I want to know at what biaxial strain in the (100) plane the minimum direct gap of AuHO (Aem2) comes to 0.311 eV, within 0.008 eV, and I determine this from optB86b-vdW calculations run in VASP. Before these calculations, all structures had been relaxed with PBE+D3(BJ). My runs are limited to -2.4, -1.6, -0.8 and 0 %.

My first setting was 0 %, which gives 0.416 eV. The first run was at the end of the setting range, and its value was too high. With only one direction left, I moved to −1.6 %, which gave 0.334 eV. A linear estimate from the last two points puts the target near −2.05 %. I ran the closest setting, −2.4 %, and got 0.293 eV. Conclusion: no available setting gives 0.311 eV within tolerance. The results for −2.4 % and −1.6 %, which sit next to each other, fall on either side of it. −2.4 % comes closest with 0.293 eV. Interpolating linearly between the two, I expect the target at about −2.05 %.

For reference, I have collected all runs in the table that follows, in the order in which they were made.

```
strain (%)  minimum direct gap (eV)
0                             0.416
−1.6                          0.334
−2.4                          0.293
```